# Data on AlGa5P6 (Pm): share of Ga replaced by In and the resulting mean nearest-neighbour distance

The aim is to find the share of Ga replaced by In at which the mean nearest-neighbour distance of AlGa5P6 (Pm) reaches 2.412 Å, to within 0.006 Å. The mean nearest-neighbour distance is calculated with PBE in VASP 6.6.1. Calculations are available only at the following settings: 0, 40, 60, 80 and 100 %.

The search begins at 60 %, which gives 2.445 Å. That exceeds the target, but one point alone does not indicate which way to go. A second run at 0 % gives 2.382 Å. On a straight line through the two latest runs, the target falls at about 29 %. At 40 %, the nearest setting, the value is 2.415 Å. The result agrees with the target of 2.412 Å within the tolerance, so the search stops here.